Dependence of the volume per atom of ScCu (CsCl type) on the share of Cu replaced by Al

The question is at which share of Cu replaced by Al the volume per atom of ScCu (CsCl type) reaches 19.3 Å³, within 0.1 Å³. Calculations with PBE in GPAW 26.7.0 provide the answer. Only the settings 0, 25, 50, 75 and 100 % can be examined, as the runs are restricted to these values.

The value obtained at 25 %, the starting point, is 18.0 Å³. To learn how the value responds, a second run at 50 % follows the first, too low, result. It gives 18.6 Å³. A straight line through the last two results reaches the target at about 79 %. The nearest available setting is 75 %, which gives 19.0 Å³. According to a linear estimate from the last two runs, the target lies near 94 %. At 100 %, the nearest setting available, the calculation yields 19.3 Å³. This is close enough to the target of 19.3 Å³, and the search ended after four runs.